## Searching crystals that contain oxygen for a given elastic constant C44

So we have 11 crystals that contain oxygen to pick from. Target elastic constant C44: 81 GPa, tolerance 2 GPa. Calculations are SevenNet-l3i5 in SevenNet, one crystal at a time. First, the formation energy of each candidate. These come from earlier calculations.

| candidate | structure | formation energy (eV/atom) |
|---|---|---|
| ZrAl2PbO6 | P-3m1 | -2.483 |
| CaZnSn2O6 | R3 | -1.878 |
| Ba2TiRuO6 | P4/mmm | -2.403 |
| Li2PbTeO6 | R3 | -1.320 |
| Mg2TiGeO6 | R3 | -2.516 |
| Ca2TaAlO6 | P4/mmm | -2.992 |
| GaCuSO | P3m1 | -0.699 |
| LuNbSiGeO8 | I-4m2 | -2.598 |
| SrHf2SnO6 | P4/mmm | -2.893 |
| HfTiInCuO6 | R3 | -2.311 |
| AlInCu2O4 | P-3m1 | -1.518 |

Here is a useful trend. Among crystals that contain oxygen, when the formation energy is higher, the elastic constant C44 is mostly lower. Earlier results show this. We follow it. First candidate: Li2PbTeO6. Result: 65 GPa. The value is too low, so we move to a lower formation energy. We take CaZnSn2O6 (-1.878 eV/atom) and get 29 GPa. That's the wrong way for CaZnSn2O6, even though the rule of thumb said otherwise. So the formation energy isn't everything. The search goes on. With the result too low, Ca2TaAlO6 is calculated next, as its formation energy of -2.992 eV/atom is lower. The value obtained is 80 GPa. That matches 81 GPa. This is the one. It took three runs.